## Screening crystals of space group P3m1 by maximum zone-centre phonon frequency without LO shift

PET-OMat-S+D3(BJ) calculations in UPET 0.3.1 are run on 14 crystals of space group P3m1, one at a time, until one shows a maximum zone-centre phonon frequency without LO shift of 733 cm⁻¹ within 10 cm⁻¹.

Earlier calculations give the mean nearest-neighbour distance of each candidate:

```
candidate    mean nearest-neighbour distance (Å)
AlGa4In3Te8                                 2.67
ZrPI                                        2.69
AlGa2In3As6                                 2.52
Ga3InS4                                     2.40
CdHgTeS                                     2.64
ScCuTe2                                     2.62
Zn3CdSe2S2                                  2.41
Hg3TeS2                                     2.60
Zr4Se3S5                                    2.60
Al2GaIn3P6                                  2.42
AlGa2In3N6                                  2.00
Mo4Te3Se4S                                  2.56
Sn3Se5S                                     2.71
YScInN3                                     2.31
```

Earlier calculations on crystals of space group P3m1 show mean nearest-neighbour distances and maximum zone-centre phonon frequencies without LO shift mostly moving in opposite directions: a larger mean nearest-neighbour distance tends to come with a lower maximum zone-centre phonon frequency without LO shift. The search relies on this.

For YScInN3, the first candidate, the calculated maximum zone-centre phonon frequency without LO shift is 593 cm⁻¹. The value is too low. Moving to a smaller mean nearest-neighbour distance, we take AlGa2In3N6, whose mean nearest-neighbour distance is 2.00 Å, and obtain 738 cm⁻¹. With this result, the crystal fits the target of 733 cm⁻¹, and no further candidates are needed. The search took two runs.